For NbSiC2 (P6_3mc), the pressure is varied until the mean nearest-neighbour distance equals 1.952 Å within 0.003 Å. All runs use PET-OMAD-S in UPET 0.3.1. Runs can be performed at the following settings only: 0, 5, 10 and 20 GPa.

First, 10 GPa is tried, giving 1.921 Å. So far the result is too low. It is known that pressure usually brings the atoms closer together. The next setting was therefore 5 GPa, which gave 1.936 Å. The last two runs, joined by a straight line, point to about -0.3 GPa. At 0 GPa, the nearest available, 1.952 Å is obtained. With this, the target of 1.952 Å is matched within the tolerance. The search ends here.